The search covers 15 crystals of space group I-4 and looks for an effective electron mass of 0.365 mₑ ± 0.030 mₑ. Each candidate gets its own PBEsol calculation in Quantum ESPRESSO. Each candidate already has a calculated band gap. The values are these:

```
candidate	band gap (eV)
BeSeO4	4.30
Ga2CdS4	2.16
InB4Sb4P	0.69
AlGaCdTe4	1.28
GaInCu2S4	0.40
Ga2HgS4	1.59
LiGa2AgTe4	1.05
AlGaAg2S4	1.37
Zn2GaPN4	2.45
MgAg2SiSe4	1.02
AlGa4Sb5	0.33
Al2Ga5InP8	1.49
GaInB2N4	2.74
LiGeBO4	4.64
NaAgRe2O8	2.34
```

Earlier results for crystals of space group I-4 show a trend: the band gaps and effective electron masses mostly rise together. This trend steers the choice of the next candidate. The first calculation treats AlGaCdTe4 and yields 0.486 mₑ. Since the value is too high, we choose InB4Sb4P, whose band gap is smaller at 0.69 eV. Its result is 0.353 mₑ. The search stops at InB4Sb4P: its value of 0.353 mₑ meets the target.